## Screening crystals that contain arsenic for a target band gap

A search was undertaken among 11 crystals that contain arsenic for a band gap of 1.421 eV, within 0.040 eV. Candidates are treated individually, with G0W0@PBE in VASP. The geometries were not relaxed in the present calculations. They had been relaxed earlier with PBEsol. Each candidate's mean atomic mass, known beforehand, is given in the following table.

| candidate | structure | mean atomic mass (u) |
|---|---|---|
| BaZnAsF | P4/nmm | 74 |
| AlGaBAs3 | P3m1 | 55 |
| Ga3AlAs4 | Amm2 | 67 |
| Al2Ga2AsP3 | Amm2 | 45 |
| KZnAs | P6_3/mmc | 60 |
| Al2In2AsP3 | Fmm2 | 56 |
| GaAlAs2 | Pmc2_1 | 62 |
| In4AsP3 | Amm2 | 78 |
| Al4Sb3As | P3m1 | 69 |
| Al2BAs3 | P3m1 | 48 |
| Al3AsP2 | Cc | 36 |

The choice among the candidates draws on earlier results for crystals that contain arsenic, in which those with a higher mean atomic mass mostly have a smaller band gap.

The search started from In4AsP3, for which the calculated band gap is 0.840 eV. Because the result is too low, a candidate with a lower mean atomic mass followed, namely GaAlAs2 with 62 u. The calculated value is 1.753 eV. The result lies above the target. Accordingly, BaZnAsF was selected, whose mean atomic mass of 74 u is higher. Its calculation yielded 0.901 eV. The last two results, taken on a straight line, point to a mean atomic mass of approximately 67 u. This is best matched among the remaining crystals by Ga3AlAs4, with 67 u. The result was 1.410 eV. This crystal is therefore the one sought, and the search is concluded after four runs.